Setting the volume per atom of Sc3Al2InN6 (Cm) through the biaxial strain in the (001) plane

Which biaxial strain in the (001) plane gives Sc3Al2InN6 (Cm) a volume per atom of 10.676 Å³, within 0.020 Å³? Runs with SevenNet-l3i5 in SevenNet 0.13.0 settle the question. Calculations are available only at the following settings: -1.5, -0.75, 0, +0.75 and +1.5 %.

The first run, at +0.75 %, gives 10.927 Å³.

The value so far is too high. Since stretching a crystal usually gives it more volume, the next run uses −0.75 %, which gives 10.686 Å³.

The result meets the target of 10.676 Å³ within the tolerance, so no further run is needed. The search took two runs.